For La2SeO2 (P-3m1), the task is to tune the strain along [0001] under uniaxial stress until the band gap is 2.12 eV to within 0.01 eV. The calculations were done with LDA in FLEUR. Structural relaxation was done separately, with PBEsol, before any of these values were calculated. For reference, the setup only allows runs at -2, -1, 0, +1 and +2 %.

First run: 0 %, giving 2.27 eV. That's too high, and from one run there's no telling which way to go, so the second run is at -1 %. It gives 2.33 eV.

Drawing a straight line through the last two results puts the target at roughly +2.5 %. The closest available setting, +2 %, gives 2.12 eV. That sits within the tolerance of the target, so no further runs are needed. Total: three runs.